Find the share of N replaced by P at which NaNO2 (Imm2) has a volume per atom of 14.224 Å³, within 0.100 Å³. The runs use PBEsol in GPAW. The search is restricted to 0, 33.3, 66.7 and 100 %, since no other settings can be run.

We begin at 0 % and obtain 13.274 Å³. Result of the first run: too low, at the end of the range. Hence the search continues on the one remaining side, with 66.7 %, which gives 14.823 Å³. A linear estimate gives about 41 %. The nearest setting that can be run is 33.3 %. It gives 14.200 Å³. The result meets the target 14.224 Å³ within the tolerance, so no further run is needed.